This section traces a search for the biaxial strain in the (010) plane at which the band gap of ZrMo2O8 (C2/c) equals 3.050 eV, within 0.005 eV, based on PBE+U calculations performed in VASP 6.6.1. The structures used here had previously been relaxed with PBE. Calculations are available only at the following settings: -3, -1.5, 0, +1.5 and +3 %.

A first calculation at 0 % gives a value of 3.126 eV. As the result is too high and the direction of change is not yet known, a second calculation at −3 % follows, giving 3.151 eV.

The direction of that step was wrong. Trying +1.5 % on the other side instead, the result is 3.093 eV. The change was in the right direction but too small, so we go on to +3 % and obtain 3.051 eV. This meets the target of 3.050 eV within the tolerance, which concludes the search after four runs.